Candidates from crystals of three elements with a required effective electron mass

We look for a crystal among 9 crystals of three elements whose effective electron mass is 0.42 mₑ, to within 0.01 mₑ. Each candidate is calculated in turn with PBE+D3(BJ), using CP2K 2026.2.

The following table lists the band gap of each candidate, taken from earlier calculations.

| candidate | structure | band gap (eV) |
|---|---|---|
| Ca2NF | P-3m1 | 1.7 |
| Zn3SeS2 | P3m1 | 1.5 |
| Ga2AsP | P3m1 | 0.8 |
| CsCaH3 | cubic perovskite | 3.2 |
| Sr2SeO | R-3m | 1.9 |
| LiAlTe2 | R3m | 0.4 |
| Cd2PbSe3 | I-4m2 | 0.9 |
| SnSiO4 | C2 | 2.5 |
| LaAlO3 | cubic perovskite | 3.3 |

For crystals of three elements, previous results indicate that the effective electron mass is mostly larger where the band gap is larger. This trend is used to choose candidates.

The search begins with LiAlTe2. Its calculated effective electron mass is 0.13 mₑ. That is below the target, so we choose Sr2SeO, whose band gap of 1.9 eV is larger. It gives 0.43 mₑ. This crystal is the one sought, and the search ends with two runs in total.